Lattice parameter a of Ge5SnN8 (Pm) as a function of share of Ge replaced by Si

The aim is to set the share of Ge replaced by Si so that Ge5SnN8 (Pm) reaches a lattice parameter a of 7.7085 Å, to within 0.0200 Å. Calculations with PBEsol in VASP 6.6.1 are used for this. Bear in mind that the runs are limited to 0, 40, 60, 80 and 100 %.

We start at 60 %. The result is 7.8536 Å. That is too high. A second point is needed to see the trend. At 80 % the value is 7.8271 Å. We have not gone far enough. The next run is at 100 %, a step further on. It returns 7.7157 Å. This is within the tolerance, so the search ends.